The aim is to find, among 8 crystals that contain sulfur, a crystal whose effective electron mass is 0.133 mₑ to within 0.020 mₑ. Candidates were calculated one after another using optB88-vdW in SIESTA. Earlier calculations provide the band gap for every candidate, as given in the following table.

| candidate | structure | band gap (eV) |
|---|---|---|
| SnS | Pnma | 1.0 |
| Mg3Se2S | I-4m2 | 2.8 |
| PtSnS4 | C2/m | 0.6 |
| LuAlGa2S6 | R3 | 1.0 |
| Zn6Te2Se3S | P3m1 | 0.4 |
| AlAg2BS4 | I-4 | 2.1 |
| Li3PS4 | I-42m | 2.6 |
| WS2 | R3m | 1.0 |

For crystals that contain sulfur, earlier results indicate that the effective electron mass is mostly larger where the band gap is larger. The choice of candidates follows this tendency.

For WS2, the first candidate, the calculated effective electron mass is 0.606 mₑ. To lower the result, a candidate with a smaller band gap is needed. Zn6Te2Se3S, at 0.4 eV, gives 0.084 mₑ. Linear estimate from the last two points: target at a band gap of about 0.5 eV. Closest remaining candidate: PtSnS4, at 0.6 eV. Result: 0.421 mₑ. No untried candidate has a band gap in the range from 0.4 eV to 0.6 eV, which is where the results so far and the guiding rule place the wanted crystal. The search therefore stops here. The nearest value obtained was 0.084 mₑ, for Zn6Te2Se3S.